The substitution energy across antimony-doped crystals and the search for a target value

The target is a substitution energy of 3.646 eV, within 0.100 eV, among 11 antimony-doped crystals. We evaluate the candidates singly with PET-OMat-S in UPET 0.3.1. The table below lists the distance to the site's neighbours of every candidate from earlier calculations.

```json
[
  {"candidate": "CdGeAs2", "crystal structure": "I-42d", "defect": "Sb-doped, cell of 40 atoms", "mean distance to neighbours (Å)": 2.67},
  {"candidate": "CaMg2Bi2", "crystal structure": "P-3m1", "defect": "Sb-doped, cell of 30 atoms", "mean distance to neighbours (Å)": 3.08},
  {"candidate": "In2Pt", "crystal structure": "antifluorite", "defect": "Sb-doped, cell of 24 atoms", "mean distance to neighbours (Å)": 2.77},
  {"candidate": "ZrTi3Si8", "crystal structure": "Amm2", "defect": "Sb-doped, cell of 36 atoms", "mean distance to neighbours (Å)": 2.74},
  {"candidate": "AlMo4S8", "crystal structure": "F-43m", "defect": "Sb-doped, cell of 26 atoms", "mean distance to neighbours (Å)": 2.66},
  {"candidate": "Si7Ge", "crystal structure": "R-3m", "defect": "Sb-doped, cell of 32 atoms", "mean distance to neighbours (Å)": 2.69},
  {"candidate": "SiGeO4", "crystal structure": "Cmmm", "defect": "Sb-doped, cell of 24 atoms", "mean distance to neighbours (Å)": 2.00},
  {"candidate": "Si5Ge", "crystal structure": "C2/m", "defect": "Sb-doped, cell of 24 atoms", "mean distance to neighbours (Å)": 2.59},
  {"candidate": "TaCu3S4", "crystal structure": "P-43m", "defect": "Sb-doped, cell of 32 atoms", "mean distance to neighbours (Å)": 2.65},
  {"candidate": "ZnCd3Se4", "crystal structure": "P-43m", "defect": "Sb-doped, cell of 32 atoms", "mean distance to neighbours (Å)": 2.71},
  {"candidate": "SiC", "crystal structure": "P6_3mc", "defect": "Sb-doped, cell of 32 atoms", "mean distance to neighbours (Å)": 2.07}
]
```

The choice follows a trend in earlier results for antimony-doped crystals: a larger distance to the site's neighbours usually comes with a lower substitution energy. The search starts with Sb-doped TaCu3S4 and yields 2.243 eV. The result falls short of the target. We therefore pick Sb-doped SiC, whose distance to the site's neighbours is smaller at 2.07 Å, and obtain 3.641 eV. This crystal is the one the search looks for, so it ends here.